We want to know at which pressure the volume per atom of TiVO4 (I-4m2) reaches 11.0 Å³, within 0.1 Å³. We answer this with PBE calculations in CP2K. Runs are available at 0, 4, 8, 12 and 16 GPa and at no other settings.

Starting at 0 GPa, we get a result of 11.3 Å³. The value obtained so far is too high. Since pressure lowers the volume per atom, the next run uses 4 GPa, which gives 11.1 Å³. This is within the tolerance, so the search is complete.